For La2MnAlO6 (P4/mmm), the pressure is sought at which its lattice parameter c comes to 7.566 Å, within 0.007 Å, by means of PBE calculations performed with the unnamed code. Calculations are available only at 0, 4, 8 and 12 GPa, so the answer can be given only in terms of these settings.

The search begins at 0 GPa, where the calculation yields 7.670 Å.

The value obtained so far is too high, and since pressure usually shortens the lattice parameters, the next run was placed at 4 GPa, which gave 7.616 Å.

Drawing a straight line through the two most recent runs places the target at roughly 7.7 GPa, so the next run is made at the nearest available setting, 8 GPa, and gives 7.569 Å.

This falls within the tolerance around the target of 7.566 Å, so the search closes after three runs.

All of the calculations mentioned in this section are gathered in the following table, which preserves the order in which they were made.

| pressure (GPa) | c (Å) |
|---|---|
| 0 | 7.670 |
| 4 | 7.616 |
| 8 | 7.569 |